**Search over pressure for a prescribed heat capacity at 300 K of RbCl (rock salt)**

This section describes a search for the pressure that brings the heat capacity at 300 K of RbCl (rock salt) to 25.09 J/(K·mol of atoms), within 0.07 J/(K·mol of atoms). All runs use PBEsol in VASP. Runs can be carried out at 0, 0.5, 1 and 2 GPa only.

The first run, at 0 GPa, gives 25.84 J/(K·mol of atoms). At the extreme setting used first, the computed value is too high. The remaining settings lie on a single side, and 1 GPa is taken next. It gives 25.30 J/(K·mol of atoms). The change was in the correct direction but insufficient. Continuing to 2 GPa gives 24.97 J/(K·mol of atoms). The target of 25.09 J/(K·mol of atoms) lies between the results for 1 GPa and 2 GPa, which are neighbouring settings, but neither result is within the tolerance. The closer of the two is 2 GPa, with 24.97 J/(K·mol of atoms). Linear interpolation between the two results places the target at about 1.64 GPa.